The goal is a volume per atom of 9.597 Å³ for TiWN2 (R-3m), within 0.008 Å³, by adjusting the pressure. The runs below were done with PBEsol in SIESTA. Only the following settings can be run: 0, 1.5, 3 and 6 GPa.

The first run, at 0 GPa, gives 9.683 Å³. The value so far is too high. Since pressure lowers the volume per atom, the next setting to try is 1.5 GPa, which gives 9.639 Å³. A linear estimate based on the last two runs suggests 2.9 GPa. The closest setting is 3 GPa, and the calculation there gives 9.599 Å³. That is within the tolerance, so 3 GPa is the answer, with a value of 9.599 Å³. The search took three runs.